We look for the pressure that brings the lattice parameter a of Na2LiAg2F5 (Imm2) to 3.1501 Å, with a tolerance of 0.0100 Å. Each run uses PET-OMat-S in UPET 0.3.1. Only the settings 0, 3, 6, 9 and 12 GPa are available for runs.

The search begins at 0 GPa, which gives 3.2318 Å. So far the result is too high. We know that pressure usually shortens the lattice parameters. This tells us which side to search, and the next run uses 6 GPa, which gives 3.0839 Å. A straight line through the two latest points meets the target at roughly 3.3 GPa. At 3 GPa, the nearest setting, the result is 3.1492 Å. With this result the search is complete.